This search goes through 8 sheets that contain sulfur to find one with a net spin moment per atom of 0.213 μB, within 0.010 μB. Candidates are calculated one by one with r2SCAN, using GPAW.

The table below lists the mean nearest-neighbour distance for each candidate. These values come from earlier calculations.

```
candidate  mean nearest-neighbour distance (Å)
VSeS                                     2.407
VS2                                      2.365
HfVSe2S2                                 2.485
CrSBr                                    2.434
HfVTe2S2                                 2.568
HfVTeSeS2                                2.525
Cr2AsPS8                                 2.161
CrPS4                                    2.108
```

The choice is guided by earlier results for sheets that contain sulfur. In these, the crystals with a larger mean nearest-neighbour distance mostly have a smaller net spin moment per atom.

The first candidate is CrPS4. Its net spin moment per atom comes out as 0.500 μB. The result is above the target. The next choice is a crystal with a larger mean nearest-neighbour distance: VS2, at 2.365 Å. It gives 0.332 μB. Linear estimate: a mean nearest-neighbour distance of about 2.547 Å. Nearest candidate left: HfVTe2S2, with 2.568 Å. Result: 0.213 μB. This crystal meets the target of 0.213 μB within the tolerance. The search ends here, after three runs.